## Ge2CSO (Cc): determination of the biaxial strain in the (001) plane that yields a specified volume per atom

Calculations with PBE in VASP 6.6.1 were used to establish at which biaxial strain in the (001) plane the volume per atom of Ge2CSO (Cc) comes to 18.592 Å³, with a tolerance of 0.050 Å³. Runs can be carried out at -1.5, -0.75, 0, +0.75 and +1.5 % and at no other settings.

The search was started at +1.5 %, where a value of 18.699 Å³ was obtained. Because stretching a crystal usually gives it more volume, a result that is too high indicates on which side the next setting lies. 0 % was therefore run, giving 18.195 Å³.

The target lies between the results at 0 % and +1.5 %, so +0.75 %, between the two, was tried next. It gave 18.453 Å³. No setting meets the target. The target of 18.592 Å³ lies between the results for the neighbouring settings +0.75 % and +1.5 %, but neither is within the tolerance. The closest result, 18.699 Å³, was obtained with +1.5 %. Linear interpolation between the two results reaches the target at about +1.17 %.